# Screening crystals with the zinc-blende structure for a wanted lattice parameter a

Question: which of 11 crystals with the zinc-blende structure has a lattice parameter a of 4.18 Å, within 0.07 Å? The lattice parameter a is calculated for one candidate at a time, with SevenNet-0 in SevenNet.

Listed below is the mean atomic mass of every candidate, known in advance.

```
candidate,mean atomic mass (u)
AlAs,50.95
GaAs,72.32
InAs,94.87
LaAs,106.92
HgS,116.33
FeN,34.93
BAs,42.87
ErAs,121.09
AlSb,74.37
MoC,53.98
InP,72.90
```

Earlier results for crystals with the zinc-blende structure show that those with a higher mean atomic mass mostly have a larger lattice parameter a. This guides the choice. First candidate: LaAs, with a lattice parameter a of 6.78 Å. To bring the value down, BAs is chosen (mean atomic mass 42.87 u, lower). Result: 4.82 Å. Since the value is too high, a crystal with a lower mean atomic mass is chosen next. This is FeN, with 34.93 u, and it gives 4.23 Å. It meets the target of 4.18 Å. This is the crystal sought.